The task in this entry is to find the strain along [110] under uniaxial stress at which the uniaxial stress of BaZr2PbO6 (P4/mmm) comes to -5.2 GPa, with a tolerance of 0.7 GPa. I use PBEsol in VASP 6.6.1. Calculations can be done at -3, -1.5, +1.5 and +3 % and at no other settings.

A first calculation at +3 % yields 6.3 GPa. With the value too high at this point, I use the fact that more stretching needs more tensile stress. Accordingly I run +1.5 % next, which gives 3.2 GPa.

On a straight line through the last two runs the target lies at about -2.6 %, so I go to -3 %, the nearest setting on offer. It gives -6.7 GPa. The target lies between the results at -3 % and +1.5 %, so I run next at -1.5 %, between the two. It gives -3.3 GPa. No available setting meets the target. The neighbouring settings -3 % and -1.5 % give results on either side of -5.2 GPa, and neither is close enough. I report -3 % as the closest, with -6.7 GPa, and estimate by linear interpolation that the target would be reached at about -2.3 %.

All runs mentioned above appear in the following table in the order of their making.

| strain (%) | uniaxial stress (GPa) |
|---|---|
| 3 | 6.3 |
| 1.5 | 3.2 |
| -3 | -6.7 |
| -1.5 | -3.3 |